This search seeks the pressure for which Zr3HfO8 (R-3m) has a volume per atom of 10.321 Å³, with a tolerance of 0.040 Å³. Each run is a PET-OMat-S calculation performed in UPET 0.3.1. Calculations are available only at the following settings: 0, 5, 10 and 20 GPa.

At 0 GPa, the initial calculation yields 11.095 Å³. So far the value is too high. It is known that pressure lowers the volume per atom. The search therefore moves to 10 GPa, and the result is 10.670 Å³. The last two results, joined by a straight line, point to about 18.2 GPa. Calculation at the nearest available setting, 20 GPa, returns 10.326 Å³. At 20 GPa the value of 10.326 Å³ meets the target, and the search concludes after three runs.

All runs of this study are tabulated below in the order of their execution.

| pressure (GPa) | volume per atom (Å³) |
|---|---|
| 0 | 11.095 |
| 10 | 10.670 |
| 20 | 10.326 |